The task is to find, among 13 crystals that contain sulfur, a crystal whose elastic constant C12 is 71.7 GPa within 2.0 GPa. The calculations use PET-OMat-S+D3(BJ) in UPET 0.3.1. They are done one candidate at a time.

Earlier calculations give the volume per atom of each candidate. The table lists these values.

| candidate | volume per atom (Å³) |
|---|---|
| Cd2SeS (I-42d) | 26.88 |
| MgZn2Cd3S6 (P3m1) | 22.71 |
| SnSeS (P-3m1) | 24.08 |
| K2S (antifluorite) | 32.95 |
| HfGeSn3Se5S5 (P3m1) | 23.21 |
| Y2SeS2 (P-3m1) | 32.09 |
| ZnCd6S7 (I-4m2) | 24.30 |
| Lu2HgS4 (spinel) | 23.92 |
| Zr3SnSe7S (P3m1) | 24.45 |
| V2Sn2SeS7 (P3m1) | 20.10 |
| HfSO (P2_13) | 15.02 |
| GaInSeS (P-6m2) | 25.27 |
| Cd2TeS (I-42d) | 29.59 |

Among crystals that contain sulfur, a larger volume per atom mostly goes with a lower elastic constant C12. Earlier results show this. It guides which candidate to try next.

The search begins with Zr3SnSe7S, which gives 25.9 GPa.

The result is too low. HfSO has a smaller volume per atom, namely 15.02 Å³. It comes out at 109.6 GPa.

Drawing a straight line through the last two results gives about 19.29 Å³ for the volume per atom. Of those left, V2Sn2SeS7 (20.10 Å³) is nearest: 28.6 GPa.

The search ends here without a match. From the results so far and the rule that guided the search, the wanted crystal should have a volume per atom between 15.02 Å³ and 20.10 Å³. None of the untried candidates has a volume per atom in that range. The closest result was that of HfSO, at 109.6 GPa.